To determine the share of N replaced by P at which BN (wurtzite) attains a mean nearest-neighbour distance of 1.956 Å, within 0.020 Å, a series of PBEsol calculations was carried out in VASP. Calculations are available only at 0, 12.5, 50, 87.5 and 100 %, so the search is confined to these settings.

The first calculation, at 87.5 %, gives 1.834 Å. The result lies below the target. To find out which way to go, a further run at 12.5 % was performed, which gives 1.598 Å. The value moved away from the target, and the search therefore turns to 100 %, on the opposite side, yielding 1.952 Å. This is close enough to the target of 1.956 Å, and the search ended after three runs.